Finding the shear strain between [110] and [001] that gives ZnS (zinc blende) a chosen band gap

The shear strain between [110] and [001] is varied for ZnS (zinc blende). The aim is a band gap of 1.993 eV, with a tolerance of 0.010 eV. CP2K computes each run with LDA. The available settings are 0, +2.25, +4.5 and +6.75 %. No others can be used.

At +4.5 %, the first run yields 1.906 eV. This is too low. One run does not show which way to go. A second run at 0 % gives 2.062 eV. Draw a straight line through the last two points. It meets the target near +2.0 %. At +2.25 %, the closest setting, we get 1.991 eV. This is within the tolerance. The search ends.